Which of 11 crystals that contain gallium has a Young's modulus of 104.1 GPa, within 5.0 GPa? The Young's modulus is calculated for one candidate at a time with PET-OMAD-S in UPET 0.3.1. Previous calculations give the following formation energies for the candidates.

```
candidate        structure  formation energy (eV/atom)
YGa                   Cmcm                      −0.697
GaAlN2              P4/mmm                      −0.760
Sc3Ta3AlGaN2          Amm2                      −0.914
AlGaAsP         I2_12_12_1                      −0.423
Mg4GaSb               R-3m                      −0.239
AlGa2InSbAs3          Pmm2                      −0.242
Al6Ga4In2As3P9          P1                      −0.411
Ga5Sb4As               R3m                      −0.145
AlGaBiAs              P3m1                      −0.088
SrGa2Au3            P6/mmm                      −0.479
Al2GaP3               P3m1                      −0.512
```

Earlier results for crystals that contain gallium show that those with a higher formation energy mostly have a lower Young's modulus. This relation guides the choice of the next candidate.

Al6Ga4In2As3P9 is calculated first. Its Young's modulus is 97.5 GPa. Being too low, the last result points to a lower formation energy. AlGaAsP, with −0.423 eV/atom, is calculated next and gives 101.1 GPa. With this result inside the tolerance, the crystal is identified and the search stops.